Finding the biaxial strain in the (0001) plane that gives GeBi2I2 (R-3m) the wanted strain normal to the plane

The goal is a strain normal to the plane of −0.946 % for GeBi2I2 (R-3m), with a tolerance of 0.200 %, and the setting we vary is the biaxial strain in the (0001) plane. Each run is a PBE+D3(BJ) calculation in VASP 6.6.1. We can only run the calculation at a fixed set of settings, namely -2.4, -1.2, +1.2 and +2.4 %.

Our first setting is −2.4 %, and it gives 1.911 %.

The current value is too high. It is known that a crystal that is stretched in a plane usually gets thinner across it. Following that, the next setting is −1.2 %, with a result of 0.954 %.

A linear estimate from the last two points puts the target near +1.2 %. So we go to +1.2 %, the closest available setting, and get −0.961 %.

That meets the target of −0.946 % within the tolerance. The search took three runs in total.